The aim is to identify, among 15 crystals that contain molybdenum, a crystal with a density within 0.400 g/cm³ of 5.468 g/cm³. The density is obtained with PET-OMAD-S in UPET for a single candidate at a time. The mean atomic mass is already known for each candidate and is listed below:

<table>
<tr><th>candidate</th><th>structure</th><th>mean atomic mass (u)</th></tr>
<tr><td>Ta2Co3Mo3</td><td>Amm2</td><td>103.32</td></tr>
<tr><td>ZrMoGe2</td><td>R-3m</td><td>83.11</td></tr>
<tr><td>W2MoSi4Ge2</td><td>Fmm2</td><td>80.14</td></tr>
<tr><td>Al2Mo</td><td>Cmmm</td><td>49.97</td></tr>
<tr><td>TaWMo3N5</td><td>P3m1</td><td>72.27</td></tr>
<tr><td>Zr2Mo3Sn2C3</td><td>P3m1</td><td>74.38</td></tr>
<tr><td>BaCdWMoO8</td><td>I-4</td><td>54.79</td></tr>
<tr><td>WMo2</td><td>I4/mmm</td><td>125.25</td></tr>
<tr><td>HfMoC</td><td>P3m1</td><td>95.48</td></tr>
<tr><td>Ta3MoSe6</td><td>R3</td><td>111.26</td></tr>
<tr><td>MoS3</td><td>Imma</td><td>48.03</td></tr>
<tr><td>W4Mo3</td><td>Fmm2</td><td>146.17</td></tr>
<tr><td>Re3Mo</td><td>P-6m2</td><td>163.65</td></tr>
<tr><td>MoSe3</td><td>ReO3 type</td><td>83.22</td></tr>
<tr><td>TaMoC2</td><td>P-3m1</td><td>75.23</td></tr>
</table>

The choice follows a trend seen in earlier results for crystals that contain molybdenum, in which a higher mean atomic mass mostly goes with a higher density. For WMo2, the first candidate, the calculation yields 13.459 g/cm³. As the result exceeds the target, the next candidate should have a lower mean atomic mass. BaCdWMoO8, with 54.79 u, gives 6.359 g/cm³. The value lies above the target. The search therefore turns to MoS3, whose mean atomic mass of 48.03 u is lower, and obtains 4.313 g/cm³. Being too low, this result points to a crystal with a higher mean atomic mass. The choice falls on Al2Mo (49.97 u), which yields 5.594 g/cm³. This crystal therefore meets the requirement, and the search ends.